I searched 13 crystals of space group R-3c for one with a minimum direct gap of 4.81 eV, allowing 0.20 eV either way. The minimum direct gap of each candidate came from a separate r2SCAN calculation in VASP 6.6.1. From earlier calculations, the mean nearest-neighbour distance of each candidate is already known:

\begin{tabular}{lr}
\hline
candidate & mean nearest-neighbour distance (Å) \\
\hline
MnCO3 & 1.470 \\
LuInO3 & 2.069 \\
LaCoO3 & 2.024 \\
Lu2Te3 & 3.003 \\
LuBO3 & 1.552 \\
CaGeO3 & 1.834 \\
ScGaO3 & 1.869 \\
InBr3 & 2.710 \\
LaCrO3 & 2.063 \\
Al2O3 & 1.855 \\
LaCrS3 & 2.488 \\
InCl3 & 2.541 \\
LaCrSe3 & 2.620 \\
\hline
\end{tabular}

Earlier results for crystals of space group R-3c show that those with a larger mean nearest-neighbour distance mostly have a smaller minimum direct gap. That gives a sensible way to choose which candidate to try.

1. The first candidate is Al2O3, and its minimum direct gap comes out at 7.18 eV.
2. The value is too high. Going to a larger mean nearest-neighbour distance leads to LaCrS3 at 2.488 Å, which gives 0.77 eV.
3. The last two results, joined by a straight line, reach the target at a mean nearest-neighbour distance near 2.089 Å. LuInO3 is the nearest remaining candidate, at 2.069 Å, and comes out at 1.91 eV.
4. The result is below the target. I therefore moved to a crystal with a smaller mean nearest-neighbour distance, namely ScGaO3 (1.869 Å), which gives 3.80 eV.

So the search ends here with no hit. It is worth seeing how that conclusion is reached. The results and the guiding rule together say the wanted crystal should have a mean nearest-neighbour distance between 1.855 Å and 1.869 Å, and when I checked the candidates we had not run yet, none of them fell between those values. The closest result was ScGaO3's, at 3.80 eV.